### Setting the band gap of In2Ge2O7 (Fd-3m) by adjusting the strain along [111] under uniaxial stress

To find the strain along [111] under uniaxial stress at which the band gap of In2Ge2O7 (Fd-3m) comes to 1.071 eV (within 0.004 eV), I ran PBE calculations in VASP 6.6.1. As for the grid, it covers -1.2, 0, +1.2 and +2.4 % and nothing in between, since no other settings could be run.

I began at 0 % and got 1.100 eV. That is too high, and one run doesn't show which way to go, so the second run is at -1.2 %. It gives 1.131 eV. Drawing a straight line through the last two points puts the target near +1.1 %. At +1.2 %, the closest setting available, the result is 1.069 eV. With that, the target is met within tolerance and no further runs are needed.